Which of 12 crystals of space group Pm comes to a longitudinal speed of sound of 3.93 km/s, within 0.20 km/s, is found by calculating the candidates one after another with PET-OMat-S in UPET.

For each of the candidates, the volume per atom is known from previous calculations:

```
candidate    volume per atom (Å³)
La2ScTiO6                    15.9
Al3BP2N2                     13.3
MnFe2CoB4                     8.0
CoPtSiGe                     14.4
Ni4PdPt3Si8                  13.8
Ni2PdRuGe4                   14.8
Cs4Sn3PbI12                  47.6
Fe3NiSbAs7                   16.2
CoRh                         12.7
Mg2CdCuO4                    13.2
CaY2TeSe3                    30.4
Fe3Co4Pd                     11.9
```

The choice of candidates is guided by what earlier results show for crystals of space group Pm: a larger volume per atom usually comes with a lower longitudinal speed of sound.

Starting with Ni2PdRuGe4, we find a longitudinal speed of sound of 4.77 km/s.

Too high, so we move to a larger volume per atom. The choice is Fe3NiSbAs7, whose volume per atom is 16.2 Å³, and its result is 5.44 km/s.

Against expectation, the result for Fe3NiSbAs7 is further from the target than before. The volume per atom is only part of the story, and the search proceeds. To bring the value down toward the target, we take CaY2TeSe3, with a larger volume per atom of 30.4 Å³. Its result is 3.95 km/s.

This is close enough to the target of 3.93 km/s, so this crystal is the one the search was looking for, found after three runs.